Finding the pressure that gives GePb3C2 (Cmc2_1) a set volume per atom

The task was to find the pressure that brought the volume per atom of GePb3C2 (Cmc2_1) to 21.108 Å³, within 0.100 Å³. Calculations were done with PBEsol in VASP. Only the settings 0, 2, 4 and 8 GPa were accessible to the calculations.

The search began at 0 GPa, with a result of 21.792 Å³. So far the value had been too high. As pressure lowers the volume per atom, the search continued at 2 GPa, where the result was 21.164 Å³. This met the target of 21.108 Å³ within the tolerance after two runs in total.